**Biaxial strain in the (001) plane as a control on the density of TaMo3Se2S6 (Pm)**

The aim is to find the biaxial strain in the (001) plane at which TaMo3Se2S6 (Pm) attains a density of 6.02 g/cm³, to within 0.02 g/cm³. Calculations with PBE+D3(BJ) in VASP provide the answer. Only the settings -2, -1, 0, +1 and +2 % enter the calculations, so the answer must come from among them.

A first run at −1 % returns 6.32 g/cm³. The search now has a value that is too high. Because stretching a crystal usually lowers its density, it turns to 0 %, and this run produces 6.21 g/cm³.

A straight line through the last two runs reaches the target at about +1.7 %. The nearest available setting is +2 %, and it gives 6.01 g/cm³. This meets the target of 6.02 g/cm³ within the tolerance, so no further runs are needed.